## Finding the biaxial strain in the (0001) plane that gives AlGa5As6 (P3m1) a desired minimum direct gap

Suppose we need the minimum direct gap of AlGa5As6 (P3m1) to be 1.521 eV, within 0.030 eV. Calculations with HSE06@PBE in GPAW 26.7.0 tell us which biaxial strain in the (0001) plane achieves this. The geometries used here come from an earlier relaxation with PBEsol. Calculations are available only at the following settings: -2.4, -1.2, 0, +1.2 and +2.4 %.

A first calculation at +2.4 % yields 0.823 eV.

The opening run was placed at the edge of the range of settings. Its result fell short of the target, which leaves only the settings on one side to explore. Moving to 0 % gives 1.387 eV.

Since the last step helped but fell short, we take a further step to −1.2 %, which gives 1.522 eV.

The result at −1.2 %, 1.522 eV, is close enough to 1.521 eV, so we stop here after three runs.